At which biaxial strain in the (010) plane does the mean nearest-neighbour distance of CdHg2Te3 (Imm2) reach 2.7700 Å, within 0.0020 Å? We answer this with Stillinger-Weber calculations in LAMMPS 22 Jul 2025. The accessible settings are restricted to -3, -2, -1 and 0 %.

We begin at -1 % and obtain 2.7845 Å. Because stretching a crystal usually moves its atoms apart, a value that is too high points to -2 %. It gives 2.7697 Å. With this result within tolerance, the search for 2.7700 Å ends. By interpolation, the value 2.7700 Å itself corresponds to about -1.98 %.